We look for the biaxial strain in the (100) plane at which Ga2In2Te3Se (Fmm2) has a density of 5.461 g/cm³. A difference of 0.030 g/cm³ is allowed. The runs use PBE in VASP. We can only run the calculation at -3, -1.5, 0, +1.5 and +3 %. No other settings are available.

The first run, at 0 %, gives 5.726 g/cm³.

The last run gives a value that is too high. The next setting follows from the fact that stretching a crystal usually lowers its density. It is +3 %, and it gives 5.448 g/cm³.

This is close enough to 5.461 g/cm³. The search ends after two runs.